**Target volume per atom of Al2NiRu (P4/mmm) and the corresponding biaxial strain in the (001) plane**

We require the biaxial strain in the (001) plane that brings the volume per atom of Al2NiRu (P4/mmm) to 13.230 Å³ (tolerance 0.030 Å³). Runs were made with VASP at the LAK level. The settings that can be calculated are -1.6, -0.8, 0, +0.8 and +1.6 %. Values in between cannot be run.

The first run, at 0 %, gives 12.945 Å³. With the current result too low, the search moves to +0.8 %, because stretching a crystal usually gives it more volume. The new value is 13.088 Å³. The last two runs, joined by a straight line, point to about +1.59 %. The run at +1.6 %, the nearest available, gives 13.238 Å³. That is close enough to the target, and the search stops at this point.